Here the aim was an effective hole mass of 0.350 mₑ, within 0.020 mₑ, among 12 crystals that contain cadmium. Each candidate was calculated in turn at the LDA level in CP2K. For each candidate, the table below lists the minimum direct gap from earlier calculations.

```
candidate            minimum direct gap (eV)
Cd5Se4S (R3m)                            0.4
MgCd4Te5 (R3m)                           0.9
Cd2TeSe (P-4m2)                          0.3
MgZnCd2S4 (R3m)                          1.4
Cd6SeS5 (P3m1)                           0.6
Mg2Zn2CdTe5 (I-4m2)                      1.4
ZnCdHgTe3 (Imm2)                         0.3
Cd5HgTe6 (Cm)                            0.4
Zn3CdSeS3 (P3m1)                         1.2
Mg2CdSn5Se8 (Pm)                         0.6
ZnCdBr2Cl2 (Cm)                          3.2
Mg3Cd5Te6Se2 (R3m)                       0.6
```

For crystals that contain cadmium, earlier results indicate that the effective hole mass is mostly larger where the minimum direct gap is larger. This served as a guide in the search.

The first candidate, Cd5Se4S, gives an effective hole mass of 0.122 mₑ. Being too low, the value calls for a larger minimum direct gap. For Zn3CdSeS3, with 1.2 eV, the result is 0.311 mₑ. The result falls short of the target. Moving to a larger minimum direct gap, we calculated MgZnCd2S4 (1.4 eV) and obtained 0.357 mₑ. Since its value matches the target of 0.350 mₑ within the tolerance, this crystal is the one that was looked for.